# Which of the crystals that contain oxygen has the target volume per atom?

Which of 11 crystals that contain oxygen has a volume per atom of 12.5 Å³, within 0.1 Å³? We calculate the volume per atom one candidate at a time with r2SCAN in VASP.

The following table gives the known mean atomic mass of each candidate.

```
candidate       structure  mean atomic mass (u)
Mg3ZnSi2Ge2O12         P1                    27
K3TaBi2O9          P4/mmm                    57
La3YTa2Nb2O16          C2                    55
KLaMgMoO6           F-43m                    39
K3NaTeSeO8           P3m1                    34
YAl2GaO6               R3                    31
LuSc2BiO6          P4/mmm                    57
InCuSn2O6              R3                    51
VMoO5                P4/n                    32
Y2MgO4             I4/mmm                    38
HfTi2Pb3O9             Pm                    69
```

Among crystals that contain oxygen, a higher mean atomic mass has mostly gone with a larger volume per atom in earlier results. We use that to guide the choice.

To start, we calculate KLaMgMoO6 and get 12.2 Å³. Below the target. InCuSn2O6 has a higher mean atomic mass, 51 u, and gives 12.4 Å³. This crystal meets the requirement, which finishes the search after two runs.